Target: Young's modulus of 118 GPa (tolerance 9 GPa). Candidates: 11 crystals that contain boron. Method: PET-OMat-S, UPET, one candidate per run. Values of the volume per atom, known from earlier calculations, are:

| candidate | structure | volume per atom (Å³) |
|---|---|---|
| AlGa2BSb4 | R3m | 27.092 |
| ScInB2O6 | R-3 | 10.588 |
| Sc2AlBP4 | Cm | 19.289 |
| Al2GaBN4 | I-42m | 9.565 |
| Al3BAs4 | P-43m | 20.960 |
| GaIn2BBi4 | P3m1 | 33.682 |
| AlB3P2N2 | P3m1 | 10.081 |
| Sc3BBi | Pm-3m | 20.647 |
| ScGaB2O6 | R-3 | 9.596 |
| Zr2BC | R-3m | 13.834 |
| CoNiB2 | Pmc2_1 | 7.882 |

For crystals that contain boron, earlier results indicate that the Young's modulus is mostly lower where the volume per atom is larger. Candidates are selected accordingly.

First calculated: Zr2BC, with a Young's modulus of 250 GPa. Too high. Next candidate with a larger volume per atom: AlGa2BSb4 (27.092 Å³), result 76 GPa. Fitting a straight line to the last two points gives a volume per atom of about 23.892 Å³. Al3BAs4, at 20.960 Å³, is the nearest match left. It yields 121 GPa. The crystal sought has been found, after three runs.